### Searching films that contain nickel for a given net spin moment per atom

The goal: among 9 films that contain nickel, find a net spin moment per atom of 1.9 μB. Within 0.1 μB is fine. The net spin moment per atom comes from vdW-DF2, run in SIESTA 5.4.2, candidate by candidate. We didn't relax the structures in this step. They'd been relaxed with PBEsol before. Earlier calculations gave the density of states near the Fermi level for every candidate. The table lists them.

<table>
<tr><th>candidate</th><th>crystal structure</th><th>film</th><th>DOS within 0.2 eV of the Fermi level (states/eV per atom)</th></tr>
<tr><td>Co2Ni(0001)</td><td>CdI2 type</td><td>18.0 Å</td><td>1.1</td></tr>
<tr><td>Co4Ni(100)</td><td>C2/m</td><td>3.5 Å</td><td>1.3</td></tr>
<tr><td>Ni3Cu2(0001)</td><td>–</td><td>10 Å, Cu at the surface</td><td>1.2</td></tr>
<tr><td>NiPd(10-10)</td><td>R-3m</td><td>4.6 Å</td><td>1.5</td></tr>
<tr><td>MnNi(110)</td><td>CsCl type</td><td>4.1 Å</td><td>0.6</td></tr>
<tr><td>CoNiPd(11-20)</td><td>P3m1</td><td>6.5 Å</td><td>1.1</td></tr>
<tr><td>Ni3Au2(0001)</td><td>–</td><td>10 Å, Au at the surface</td><td>1.2</td></tr>
<tr><td>MnFe2NiPt2(110)</td><td>P4/mmm</td><td>7.6 Å</td><td>0.9</td></tr>
<tr><td>Fe2CoNi(110)</td><td>Pmmm</td><td>8.1 Å</td><td>1.0</td></tr>
</table>

In films that contain nickel, earlier results link the two the other way round. A higher density of states near the Fermi level mostly means a smaller net spin moment per atom. We let that steer the choice. The first run is MnNi(110), and it gives 2.2 μB. The value is too high, so we move to a higher density of states near the Fermi level. We take MnFe2NiPt2(110) (0.9 states/eV per atom) and get 1.9 μB. This crystal fits. The search ends here.